## Finding the biaxial strain in the (001) plane at which Ti3IrSi4 (Pm) reaches a given density

In this exercise we look for the biaxial strain in the (001) plane at which Ti3IrSi4 (Pm) has a density of 6.474 g/cm³, within 0.004 g/cm³. The calculations are done with MACE-MPA-0 in MACE 0.3.16. We are restricted to the settings -1, -0.5, 0, +0.5 and +1 %, and no other runs can be performed.

We begin at 0 % and obtain 6.516 g/cm³. At this stage the value is too high. It is known that stretching a crystal usually lowers its density, and so the setting +0.5 % should bring the value closer to the target. The run gives 6.495 g/cm³.

From a linear estimate through the last two runs, the target should lie near +1.00 %. The closest setting on offer is +1 %, which gives 6.474 g/cm³. The result is within the tolerance of the target, so we stop here, having made three runs.